The question is which of 12 crystals that contain gallium has a minimum direct gap of 2.521 eV, within 0.090 eV. The minimum direct gap is calculated for one candidate at a time with r2SCAN+D4 in VASP 6.6.1.

The volume per atom values below come from earlier calculations, one for each candidate.

```
candidate,volume per atom (Å³)
GaIn3N4 (Pm),14.394
GaB3N4 (Imm2),10.449
Zn2Al3GaO8 (R-3m),9.590
GaBAsN (P-6m2),16.154
Mg2GaAgSe4 (Pmn2_1),25.304
Zn2GaIn3O8 (R-3m),12.087
GaAgO2 (R-3m),11.899
GaTlS2 (P3m1),24.306
Ga2InP3 (P6_3mc),21.779
Ga2InAs3 (P6_3mc),24.352
Ga2SeS (P6_3mc),23.122
GaAlAs2 (P-4m2),22.564
```

Among crystals that contain gallium, the earlier results show a trend: a larger volume per atom mostly comes with a smaller minimum direct gap. This tells us where to look.

The first candidate is GaBAsN, with a minimum direct gap of 0.982 eV. That falls short, so the next candidate is Zn2Al3GaO8, with a smaller volume per atom of 9.590 Å³. Its result is 4.378 eV. A linear estimate based on the last two results points to a volume per atom of around 13.179 Å³. I took Zn2GaIn3O8, whose volume per atom of 12.087 Å³ is closest, and got 2.097 eV. From a straight line through the two most recent results, the target should sit at a volume per atom of about 11.623 Å³. The best match left is GaAgO2 at 11.899 Å³, giving 2.343 eV. That is too low, so the next candidate should have a smaller volume per atom: GaB3N4, with 10.449 Å³. It gives 2.578 eV. That is within tolerance, so this crystal is the answer to the search.